## Target maximum zone-centre vibration frequency of Al2TeSe (single layer): determination of the required share of Al replaced by Ga

Sought is the share of Al replaced by Ga at which Al2TeSe (single layer) has a maximum zone-centre vibration frequency of 435 cm⁻¹, within 4 cm⁻¹. Calculations with PBE in the unnamed plane-wave code are used. Results can be obtained at 0, 33.3, 50, 83.3 and 100 % and at no intermediate or additional settings.

The first run, at 83.3 %, gives 369 cm⁻¹. This is too low, and the direction is not yet known, so a second run is made at 100 %. It gives 278 cm⁻¹. The last step went the wrong way, so 33.3 %, on the other side, is tried next. It gives 422 cm⁻¹. The direction was right, but the change was too small. At 0 %, further on, 433 cm⁻¹ is obtained. The target of 435 cm⁻¹ is thus met within the tolerance, and the search is concluded after four runs.